### The biaxial strain in the (0001) plane at which MgZnO2 (P3m1) attains a specified volume per atom

At which biaxial strain in the (0001) plane does the volume per atom of MgZnO2 (P3m1) reach 11.900 Å³, within 0.020 Å³? This is determined here through PET-MAD-S 1.6 calculations in UPET. Results can be obtained at -2, -1, 0, +1 and +2 %. Intermediate or additional settings are not available.

The run at 0 % returns 11.807 Å³. At this stage the result is too low. It is known that stretching a crystal usually gives it more volume. The search therefore moves to +1 %, where the value is 11.900 Å³. This meets the target within the tolerance. The search concludes after two runs.